## Which of the crystals of space group P4/mmm has the required Young's modulus?

Here we search 10 crystals of space group P4/mmm for a Young's modulus of 150.60 GPa, allowing 8.00 GPa either way. Every calculation is a SevenNet-0 run in SevenNet 0.13.0, made for one candidate before moving on.

We begin with the mean nearest-neighbour distance of each candidate, known from previous calculations and set out below.

```
candidate    mean nearest-neighbour distance (Å)
Cs6IBrO2                                    3.18
BaLaCu2O6                                   2.12
KLaHf2O6                                    2.22
AlRu2Si                                     2.55
CaHf2PbO6                                   2.22
FePt                                        2.70
KBaI2Br                                     3.49
Sr2ZrTaO6                                   2.22
Mn3Al6CoCu2                                 2.55
MoTeO6                                      1.91
```

We are guided by earlier results for crystals of space group P4/mmm: within this group, a larger mean nearest-neighbour distance mostly goes with a lower Young's modulus.

Take MoTeO6 first. Its calculated Young's modulus is 264.56 GPa. That is too high, so we turn to a crystal with a larger mean nearest-neighbour distance: AlRu2Si, whose mean nearest-neighbour distance is 2.55 Å. It gives 188.15 GPa. The straight line through the last pair of results reaches the target at a mean nearest-neighbour distance of about 2.86 Å. We therefore take FePt, whose mean nearest-neighbour distance is 2.70 Å, and find 157.10 GPa. So this is the crystal we were seeking, and no further candidates need be examined.